I ran SevenNet-l3i5 in SevenNet 0.13.0 to find the share of Pb replaced by Ag at which Pb (bcc) reaches a volume per atom of 25.001 Å³. The tolerance was 0.700 Å³. Any run would have to use one of 0, 25, 50, 75 and 100 %.

Starting at 0 %, I got 32.045 Å³. My first run sat at the very end of the available settings. Its value came out too high. So the search can only move in one direction. I ran 50 % next. The result is 25.039 Å³. This is close enough to 25.001 Å³. The search ends after two runs.